# Biaxial strain in the (001) plane required for a target volume per atom in WMoO6 (P4mm)

This record addresses the following question: at which biaxial strain in the (001) plane does the volume per atom of WMoO6 (P4mm) reach 14.06 Å³, within 0.01 Å³? The answer is determined by calculations with PET-MAD-S 1.6 in UPET. Calculations are available only at the following settings: -3, -2, -1 and 0 %.

The run at -2 %, the first of the series, gives 13.87 Å³. As stretching a crystal usually gives it more volume, and the value obtained so far was too low, the search continued with 0 %. The result was 14.06 Å³. The search therefore ends, having required two runs in total.